Out of 13 crystals of space group P31m, which has a Debye temperature of 618.55 K, within 20.00 K? I computed candidates one after another with r2SCAN in the unnamed code.

Here are the candidates with their volume per atom, taken from earlier calculations:

<table>
<tr><th>candidate</th><th>volume per atom (Å³)</th></tr>
<tr><td>Al3GaIn2N6</td><td>12.199</td></tr>
<tr><td>Al2Ga3InN6</td><td>11.627</td></tr>
<tr><td>Al3Ga2InN6</td><td>11.512</td></tr>
<tr><td>GaIn5As6</td><td>27.447</td></tr>
<tr><td>ScIn5N6</td><td>15.384</td></tr>
<tr><td>Al3Ga2InP6</td><td>21.229</td></tr>
<tr><td>Ga6P5N</td><td>18.478</td></tr>
<tr><td>Al5InP6</td><td>21.317</td></tr>
<tr><td>Al3In3SbAs3P2</td><td>25.635</td></tr>
<tr><td>Al3Ga2InAs6</td><td>23.668</td></tr>
<tr><td>Sc6AsN5</td><td>15.815</td></tr>
<tr><td>ZnCd5SeS5</td><td>24.877</td></tr>
<tr><td>AlGa2In3P6</td><td>22.990</td></tr>
</table>

For crystals of space group P31m, previous calculations show volume per atom and Debye temperature mostly moving in opposite directions: a larger volume per atom, a lower Debye temperature. The choice follows from that.

Al5InP6 goes first and gives a Debye temperature of 487.49 K. As the value fell short of the target, Sc6AsN5, whose volume per atom is smaller at 15.815 Å³, was calculated next and gave 445.00 K. Sc6AsN5 breaks the rule of thumb and moves away from the target. The volume per atom isn't everything. As the value fell short of the target, Al3Ga2InN6, whose volume per atom is smaller at 11.512 Å³, was calculated next and gave 678.79 K. Linear estimate: the target sits at a volume per atom near 12.621 Å³. Of the remaining candidates, Al3GaIn2N6 (12.199 Å³) is closest, giving 608.07 K. This crystal fits, so the search stops.